**Finding the biaxial strain in the (0001) plane that gives Si3Ge2Sn2C3 (R3m) a chosen mean nearest-neighbour distance**

Calculations with PET-OMat-S in UPET 0.3.1 seek the biaxial strain in the (0001) plane at which the mean nearest-neighbour distance of Si3Ge2Sn2C3 (R3m) equals 2.1142 Å, within 0.0009 Å. Calculations are available only at -2, -1, 0, +1 and +2 %.

The first run, at 0 %, gives 2.1087 Å.

So far the value was too low. The search moved to +1 % because stretching a crystal usually moves its atoms apart. This run gave 2.1137 Å. The result lies within the tolerance. No further runs were needed.